At which biaxial strain in the (001) plane does the density of Na2MgGeO4 (C2/m) reach 4.067 g/cm³, within 0.020 g/cm³? PBEsol calculations in VASP answer this. The set of possible settings consists of -3, -1.5, 0, +1.5 and +3 % and nothing in between.

At 0 %, the first calculation yields 4.172 g/cm³. The current result is too high. We use the fact that stretching a crystal usually lowers its density and choose +3 % as the next setting. This run gives 3.981 g/cm³. A straight line through the last two runs reaches the target at about +1.6 %. The nearest available setting, +1.5 %, gives 4.075 g/cm³. This matches the target 4.067 g/cm³ within the tolerance, so no further run is needed. The search uses three runs.

Here are all the runs from the steps above, listed in the order in which they run.

| strain (%) | density (g/cm³) |
|---|---|
| 0 | 4.172 |
| 3 | 3.981 |
| 1.5 | 4.075 |